At which biaxial strain in the (001) plane does the maximum zone-centre phonon frequency without LO shift of Si2GeSn (P-4m2) come to 393.44 cm⁻¹, within 1.00 cm⁻¹? We answer this with LDA calculations in GPAW. The workflow supports runs at -2, -1, 0, +1 and +2 % and at no other settings.

The starting point is 0 %, with a result of 381.15 cm⁻¹.

The result is too low, and with just one run the direction is unclear. We therefore try +1 %, which gives 374.30 cm⁻¹.

A straight line through the last two runs reaches the target at about -1.8 %. The nearest available setting is -2 %, which gives 393.08 cm⁻¹.

This meets the target of 393.44 cm⁻¹ within the tolerance, so no further runs are needed.

Here is a summary of all the runs above, listed in the order we ran them.

```
strain (%),"max. phonon at Γ, no LO shift (cm⁻¹)"
0,381.15
1,374.30
-2,393.08
```